This part looks for a crystal among 8 crystals of space group R-3m that contain nitrogen whose phonon-limited electron mobility at 300 K is 533.3 cm²/(V s), with a tolerance of 20.0 cm²/(V s). Candidates are calculated one after the other with PBEsol, using Quantum ESPRESSO. For the mobility, the bands were fitted to HSE06 in VASP, and the electron–phonon couplings come from a GGA in Quantum ESPRESSO.

The effective electron mass of each candidate is already known from earlier calculations and is listed in the table below.

```
candidate,electron mass (mₑ)
ScAl2InN4,0.48
Y2ScGaN4,0.30
ScAlN2,0.35
ScAl2GaN4,0.46
CdGeN2,0.11
NaSbN2,0.19
GaAlN2,0.32
YScAl2N4,0.33
```

For crystals of space group R-3m that contain nitrogen, previous calculations suggest that a larger effective electron mass usually goes together with a smaller value of the phonon-limited electron mobility at 300 K. The search made use of this trend. ScAl2InN4 is calculated first, with a result of 212.0 cm²/(V s). Since the result is below the target, a crystal with a smaller effective electron mass is chosen next. This is GaAlN2, whose effective electron mass is 0.32 mₑ, and it gives 541.2 cm²/(V s). This is within the tolerance of the target, so this crystal is the one that was looked for.